A value of the pressure is looked for at which the volume per atom of Pb (fcc) lies within 0.1 Å³ of 29.5 Å³. The calculations are done in LAMMPS 22 Jul 2025 with MEAM. It should be kept in mind that runs are possible at 0, 1, 2 and 4 GPa and at no other settings.

A value of 30.3 Å³ is found in the first run, which is made at 0 GPa. A value that is too high has been obtained. As pressure lowers the volume per atom, the next run is made at 1 GPa. This run yields 29.7 Å³. Since the last step was in the right direction but too short, the next run is made at 4 GPa, further along. It gives 28.1 Å³. Since the target falls between the values found at 1 GPa and 4 GPa, a setting between them is chosen next: 2 GPa. This gives 29.1 Å³. No available setting gives a result within the tolerance. The target, 29.5 Å³, falls between the results of 1 GPa and 2 GPa, which are adjacent settings. Of these, 1 GPa comes closest, with 29.7 Å³. If a straight line is drawn between the two results, it meets the target at roughly 1.3 GPa.